For InCu3O2 (R-3m), the pressure is sought at which the maximum zone-centre phonon frequency without LO shift equals 600.48 cm⁻¹ within 1.00 cm⁻¹. The search uses PBEsol as implemented in SIESTA 5.4.2. Runs may be carried out at 0, 2.5, 5, 7.5 and 10 GPa, and at no other settings.

Starting at 5 GPa yields 602.55 cm⁻¹. That is too high, but which way to go is not yet known from one run. A trial at 0 GPa gives 596.18 cm⁻¹.

The last two points, joined by a straight line, meet the target at around 3.4 GPa. Taking the nearest available setting, 2.5 GPa, the result is 599.83 cm⁻¹. With this the target of 600.48 cm⁻¹ is met to within tolerance, and no further runs are needed.